# Screening crystals of space group C2/m that contain oxygen for a target density

The search covers 8 crystals of space group C2/m that contain oxygen and stops at one whose density is 5.54 g/cm³, within 0.06 g/cm³. Calculations use revPBE+D3(BJ) in CP2K, one candidate per run.

The mean atomic mass of each candidate is already known and is listed below.

| candidate | mean atomic mass (u) |
|---|---|
| Ca10ZnCdO12 | 32 |
| In2Ge2O7 | 44 |
| Zn2As2O7 | 36 |
| MgSiO3 | 20 |
| Li2AlGaO4 | 22 |
| Cd2As2O7 | 44 |
| Al2O3 | 20 |
| Mg2As2O7 | 28 |

The choice of candidate follows a trend from earlier results for crystals of space group C2/m that contain oxygen: where the mean atomic mass is higher, the density is mostly higher as well.

The first run, for Al2O3, yields a density of 3.64 g/cm³.

With the value too low, In2Ge2O7 follows, with a higher mean atomic mass of 44 u. It yields 5.51 g/cm³.

This crystal is the one that was looked for, and the search ends after two runs.